# Which of the crystals of space group R3 that contain oxygen has the target band gap?

The aim is to find, among 13 crystals of space group R3 that contain oxygen, one whose band gap is 1.31 eV to within 0.20 eV. Each candidate is calculated in turn with HSE06, using VASP. We took structures that had already been relaxed with PBEsol.

Below is the mean atomic mass for all candidates, known before the search starts.

\begin{tabular}{lr}
\hline
candidate & mean atomic mass (u) \\
\hline
PbSb2O6 & 60.7 \\
ScAl2GaO6 & 26.5 \\
Li2VBiO6 & 37.0 \\
Na2ZrMoO6 & 32.9 \\
Al3InO6 & 29.2 \\
AlIn3O6 & 46.7 \\
BaTiFe2O6 & 39.3 \\
AlInO3 & 38.0 \\
LuYSc2O6 & 45.0 \\
La2GaInO6 & 55.8 \\
YAlGaBiO6 & 49.1 \\
MnBiO3 & 62.4 \\
ScFeBiSbO6 & 52.8 \\
\hline
\end{tabular}

Among crystals of space group R3 that contain oxygen, a higher mean atomic mass has mostly gone with a smaller band gap in earlier results. We use that to guide the choice. Our first calculation is for AlInO3 and gives 4.07 eV. The value lies above the target, and PbSb2O6, whose mean atomic mass of 60.7 u is higher, is tried next. The result is 2.00 eV. Being too high, this points towards a higher mean atomic mass. The candidate MnBiO3, with a mean atomic mass of 62.4 u, gives 1.34 eV. That matches the target of 1.31 eV, and the search ends after three runs.